Setting the pressure to reach a chosen lattice parameter a in GeSb2Se4 (I-4m2)

This section looks at the lattice parameter a of GeSb2Se4 (I-4m2). We look for the pressure where it equals 5.57 Å, within 0.01 Å. All runs use PBEsol in VASP 6.6.1. The runs are limited to 0, 1.5, 3, 4.5 and 6 GPa.

We begin with a run at 0 GPa. It gives 5.65 Å.

The value so far is too high. We know that pressure usually shortens the lattice parameters. So the next run used 3 GPa. It gave 5.57 Å.

This is within the tolerance of the target, so the search ends.